To find, among 15 point defects in crystals that contain silicon, the one with a maximum gap near the Fermi level of 1.25 eV, within 0.10 eV, I calculated the candidates one by one using GFN1-xTB in tblite 0.8.0. The table below lists the distance to the site's neighbours of each candidate, taken from earlier calculations.

| candidate | crystal structure | defect | mean distance to neighbours (Å) |
|---|---|---|---|
| Si5Ge3 | R3m | Sb-doped, cell of 32 atoms | 2.641 |
| Si3SnC4 | P3m1 | Ga-doped, +1.5% biaxial strain in the (0001) plane, cell of 32 atoms | 2.047 |
| Si4Ge5Sn | Cm | Bi-doped, cell of 30 atoms | 2.721 |
| TiSi4C5 | R3m | Al-doped, cell of 40 atoms | 2.080 |
| Si4SnC5 | R3m | B-doped, cell of 40 atoms | 1.973 |
| Si | R-3m | Ge-doped, +1% biaxial strain in the (111) plane, cell of 32 atoms | 2.470 |
| Si5GeN8 | R-3m | Sn-doped, cell of 28 atoms | 2.097 |
| Si7Ge | R3m | As-doped, +1% biaxial strain in the (0001) plane, cell of 32 atoms | 2.471 |
| Si3Ge2 | C2/m | 8.33% B | 2.148 |
| Si2GeC3 | P3m1 | Ga-doped, cell of 24 atoms | 2.105 |
| Si3GeC4 | P-43m | Sb-doped, cell of 32 atoms | 2.123 |
| SiC7 | P-43m | B-doped, cell of 32 atoms | 1.727 |
| Si5SnC6 | R3 | 5% Sb | 2.239 |
| TiSi5C6 | P3m1 | Sb-doped, cell of 48 atoms | 2.102 |
| Si2GeN4 | Pm | In-doped, cell of 28 atoms | 2.100 |

Among point defects in crystals that contain silicon, a larger distance to the site's neighbours has mostly gone with a smaller maximum gap near the Fermi level in earlier results, which helped decide which candidate to try.

I started with B-doped Si4SnC5, whose maximum gap near the Fermi level came out at 1.89 eV. To bring the value down, the next candidate needed a larger distance to the site's neighbours, so I took Sb-doped Si3GeC4 (2.123 Å), which gave 2.24 eV. Contrary to the rule of thumb, Sb-doped Si3GeC4 took the value further from the target, which shows that the distance to the site's neighbours does not decide everything. The search went on nonetheless. To bring the value down, the next candidate needed a larger distance to the site's neighbours, so I took Si5SnC6 with 5% Sb (2.239 Å), which gave 1.26 eV. That matches 1.25 eV, so this crystal is the one the search was after.